A search among crystals of four elements for a given effective hole mass

The aim is to find, among 12 crystals of four elements, one whose effective hole mass is 1.26 mₑ within 0.04 mₑ. Candidates are done one at a time, with GLLB-SC in GPAW. The crystal structures used here were relaxed beforehand with r2SCAN+rVV10. The table below gives the minimum direct gap of each candidate, taken from earlier calculations.

```
candidate   structure  minimum direct gap (eV)
ScPbPCl2        P-6m2                      2.6
Ge3SnTeSe3         Pm                      1.1
Bi3SbTe5Se         Cm                      0.7
GeBi3SbTe7       P3m1                      0.9
ScGe2SbS5        P3m1                      1.3
ZrSn2Se3S3         Cm                      1.4
GeBiSbTe4        C2/m                      0.9
W2Mo2Se7S        P3m1                      0.9
HfSn2Se3S3         Cm                      1.5
ScGe2SbTe5       P3m1                      0.8
ScGe2SbSe5       P3m1                      1.1
ScGeBi3S7        P3m1                      1.7
```

The candidates are crystals of four elements. In earlier results for such crystals, a larger minimum direct gap mostly went with a larger effective hole mass. This rule guides the search.

The search starts with ScGe2SbSe5, whose effective hole mass is 0.78 mₑ. The result lies below the target. Next is ScGeBi3S7, with a larger minimum direct gap of 1.7 eV. It gives 1.28 mₑ. This is the crystal sought. The search took two runs.